At which share of S replaced by Se does the formation energy of MoS2 (P6_3/mmc) reach -0.695 eV/atom, within 0.020 eV/atom? We answer this with rev-vdW-DF2 calculations in VASP 6.6.1. The choice is limited to 0, 25, 50, 75 and 100 %, the only settings at which runs can be made.

The first run, at 75 %, gives -0.765 eV/atom. Too low. To learn which way to move, we run a second time at 25 % and get -0.943 eV/atom.

A linear estimate from the last two runs points to about 95 %, so we run at 100 %, the closest setting, and get -0.683 eV/atom. That meets the target: 100 % gives -0.683 eV/atom, after three runs.